At which share of Pb replaced by Sn does the density of MgPbSe2 (R-3m) come to 5.07 g/cm³, within a tolerance of 0.06 g/cm³? To answer this, a series of PBE calculations was run in Quantum ESPRESSO. Calculations are available only at 0, 33.3, 66.7 and 100 %, so the answer can be given only in terms of these settings.

The first run, at 0 %, gives 6.37 g/cm³.

The opening run used a setting at the limit of the range, and its value turned out to be too high. This left only one side of the range open, so the search moved on to 33.3 %, where the value was 5.95 g/cm³.

The last step went in the right direction but not far enough, so the next run is made further on, at 66.7 %, giving 5.51 g/cm³.

This is closer to the target but still short of it, and the search therefore continues in the same direction at 100 %, which yields 5.07 g/cm³.

No further calculation is required, as this result already lies within the tolerance.